We're searching for the pressure that gives HfTiO4 (Pmmn) a mean nearest-neighbour distance of 1.953 Å, plus or minus 0.001 Å, by running PET-MAD-S 1.6 in UPET at several settings. The set of possible runs is limited to 0, 5, 10, 15 and 20 GPa.

So first we try 0 GPa. That gives 1.969 Å. The value so far is too high. We know that pressure usually brings the atoms closer together, so the next setting should lie on the side that corrects this. That points to 5 GPa, which gives 1.966 Å. That step went the right way, but not far enough, so we go further, to 10 GPa. It gives 1.962 Å. If we draw a straight line through the last two runs, it reaches the target at about 21.2 GPa. The nearest setting we can use is 20 GPa, and that gives 1.953 Å. That meets the target of 1.953 Å within the tolerance. The search took four runs in total.